Using r2SCAN in GPAW, we calculate the band gap of NiICl (R3m) at several values of the pressure until it reaches 0.78 eV, within 0.02 eV. Before these calculations, the structures were relaxed with PBE+D3(BJ), which is not the method used for the values themselves. Calculations are available only at 0, 1, 2 and 4 GPa, so the answer has to be chosen from among these settings.

A first calculation at 0 GPa yields 0.85 eV. We started at one end of the available settings, and the value there is too high. Only the settings on the opposite side can help, so the next run uses 1 GPa and yields 0.79 eV. Since this lies within the tolerance of the target value, we stop here, having made two runs in total.